Calculations with r2SCAN, run in GPAW 26.7.0, were used to find the pressure that brings the volume per atom of CsBiF4 (R-3m) to 19.26 Å³, allowing a deviation of 0.09 Å³. Calculations for this entry are available only at 0, 1.5, 3 and 6 GPa.

The first run, at 0 GPa, gives 19.86 Å³.

The value so far is too high, and since pressure lowers the volume per atom, the next setting to try is 1.5 GPa, which gives 19.29 Å³. The value is close enough to the target of 19.26 Å³, which ends the search after two runs.